We search 12 crystals of space group P-3m1 for a Debye temperature of 363.5 K. The tolerance is 20.0 K. Candidates are calculated one after the other with PET-OMat-S in UPET. The table lists the volume per atom of each candidate, taken from earlier calculations.

```
candidate     volume per atom (Å³)
Ba2SrSi6                     25.02
HfTiVN3                      10.09
HfTa2N3                      11.07
Hf3Ti3Al6C10                 11.40
Hf2Ti4CN                     15.16
CrNiAs2                      15.05
Ta4V6SiPb                    15.68
MnZnS2                       17.17
Sc2InN3                      12.02
Co2PdSi6                     13.85
BaSn2                        36.68
CuAgSb2                      22.16
```

Among crystals of space group P-3m1, those with a larger volume per atom mostly have a lower Debye temperature, according to earlier results. The search uses this trend.

The search begins with Ta4V6SiPb, which gives 329.8 K. Below the target, the search moves to a smaller volume per atom and takes Co2PdSi6 (13.85 Å³). This gives 413.5 K. The last two results suggest, by a linear estimate, a volume per atom of about 14.94 Å³. CrNiAs2 is closest among those left, at 15.05 Å³. It yields 354.3 K. This crystal matches the target of 363.5 K. No further candidates are needed.